# Tuning the volume per atom of Ag (fcc) by share of Ag replaced by Cu

For Ag (fcc), we need the share of Ag replaced by Cu at which its volume per atom comes to 17.20 Å³ within 0.30 Å³. We find it with r2SCAN runs in the unnamed plane-wave code. Only the settings 0, 25, 62.5, 75 and 100 % are available for runs.

Starting at 75 %, the calculation yields 12.94 Å³. That is too low, and one run does not show which way to go, so a second run follows at 100 %. It gives 11.45 Å³. The linear estimate from the last two runs is about 4 %. At 0 %, the nearest setting available, the result is 17.29 Å³. Since this falls within the tolerance, no further run is needed.